For Al2In3AsN4 (R3m), the share of N replaced by P is varied until the lattice parameter a reaches 6.58 Å within 0.05 Å, with each run calculated by PET-OMAD-S in UPET 0.3.1. At settings other than 0, 50, 87.5 and 100 %, no runs could be done.

At 100 %, the first calculation gives 7.05 Å. With the first run at the limit of the range and its value too high, only the settings on the far side were left to try. 87.5 % came next and gave 6.92 Å.

From a straight line through the last two runs, the target should be reached near 55 %. The run at 50 %, the nearest available setting, gives 6.59 Å. The difference from the target is within the tolerance, and the search was complete after three runs.